# Sr2CaMgCu4Sb4 (C2/m): the biaxial strain in the (001) plane for a given in-plane stress

Wanted is the biaxial strain in the (001) plane at which the in-plane stress of Sr2CaMgCu4Sb4 (C2/m) comes to 0.604 GPa, give or take 0.100 GPa. The answer comes from calculations with PET-OMAD-S in UPET. The available settings are limited to -1, -0.5, +0.5 and +1 %.

The first run, at −0.5 %, gives −0.514 GPa. So far the value is too low. It is known that more stretching needs more tensile stress. This points to +1 % as the next setting. The result is 1.026 GPa. Joined by a straight line, the last two runs reach the target at about +0.59 %. So the next run is at +0.5 %, the nearest setting available. It gives 0.550 GPa. This matches the target of 0.604 GPa within the tolerance. The search stops here.